**Finding the share of Si replaced by Ge at which PdSi (Pnma) reaches a target mean nearest-neighbour distance**

We search for the share of Si replaced by Ge at which the mean nearest-neighbour distance of PdSi (Pnma) equals 2.4681 Å within 0.0030 Å, using PBEsol in the unnamed plane-wave code. Runs can only be done at 0, 25, 50, 75 and 100 %. Nothing in between is available.

The first run, at 25 %, gives 2.4389 Å.

Too low so far, and one run alone gives no direction. At 50 %, the second run yields 2.4506 Å.

Not far enough yet, so the search moves on to 75 %, which gives 2.4692 Å.

This meets the tolerance, which ends the search after three runs.

For exactly 2.4681 Å, interpolation between the runs suggests about 73.5 %.

For reference, the runs are collected here in the order in which they were carried out.

```
share replaced (%)  mean nearest-neighbour distance (Å)
25                                               2.4389
50                                               2.4506
75                                               2.4692
```